GeSb2S4 (I-4m2): finding the pressure that gives the wanted volume per atom

I wanted the pressure at which GeSb2S4 (I-4m2) has a volume per atom of 22.94 Å³, to within 0.04 Å³. To find it, I ran PBE in Quantum ESPRESSO 7.5. I have 0, 0.5, 1, 1.5 and 2 GPa to choose from when setting up runs, and nothing in between.

Starting at 0 GPa, I get 23.53 Å³. The result so far is too high. Since pressure lowers the volume per atom, I moved to 1 GPa, which gives 23.14 Å³.

A straight line through the last two runs reaches the target at about 1.51 GPa. The nearest setting available is 1.5 GPa, which gives 22.95 Å³. This meets the target of 22.94 Å³ within the tolerance, and I stopped after three runs.